We want to find the biaxial strain in the (001) plane at which FeCo3 (C2/m) has a volume per atom of 10.743 Å³, give or take 0.020 Å³. To find it, we run PBEsol calculations in VASP. The available settings are limited to -2.4, -1.2, 0, +1.2 and +2.4 %.

Starting at 0 %, the result is 10.582 Å³. Our current value is too low, and stretching a crystal usually gives it more volume. The search therefore moves to +1.2 %, which gives 10.702 Å³.

The last step went the right way but not far enough, so we go on to +2.4 %. It gives 10.801 Å³. Here the search finds no suitable setting. Neighbours +1.2 % and +2.4 % give results on either side of 10.743 Å³, and both are outside the tolerance. The best we can do is +1.2 %, at 10.702 Å³. Interpolating in a straight line between the two results, the target would be reached at about +1.7 %.